Searching crystals of two elements for a chosen density

The search ran over 11 crystals of two elements, looking for a density of 5.56 g/cm³ within 0.40 g/cm³. Candidates were calculated one after another with LDA in VASP.

We already had the mean atomic mass for each candidate, as the table below shows.

```
candidate  structure  mean atomic mass (u)
Ru5Mo3           R32                  99.2
AlCu            C2/m                  45.3
In2O           Pn-3m                  81.9
CaMg2         I4/mmm                  29.6
PtW           P4/nmm                 189.5
ZrNi5          F-43m                  64.1
SiGe2           P3m1                  57.8
HfS2        fluorite                  80.9
PtAs2           C2/c                 115.0
Zn3Ni         P4/mmm                  63.7
Si5Ge           Imm2                  35.5
```

Earlier results for crystals of two elements showed that those with a higher mean atomic mass mostly had a higher density. We used that to guide the choice. The first candidate was In2O, and its density came out as 6.63 g/cm³. It was too high, so we went for a crystal with a lower mean atomic mass. That was HfS2, at 80.9 u, and it came out at 7.07 g/cm³. HfS2 broke the rule of thumb and moved away from the target, so more than mean atomic mass was at play. The search went on. With the result above the target, we chose ZrNi5, which had a lower mean atomic mass at 64.1 u, and got 9.11 g/cm³. Against the rule, ZrNi5 ended up further from the target, a reminder that mean atomic mass was not everything. We carried on. With the result above the target, we chose CaMg2, which had a lower mean atomic mass at 29.6 u, and got 1.86 g/cm³. We drew a straight line through the last two points, which hit the target at a mean atomic mass of about 47.2 u. The closest remaining candidate was AlCu (45.3 u), and it came out at 5.67 g/cm³. We stopped at AlCu, with 5.67 g/cm³, close enough to 5.56 g/cm³ and reached after five runs.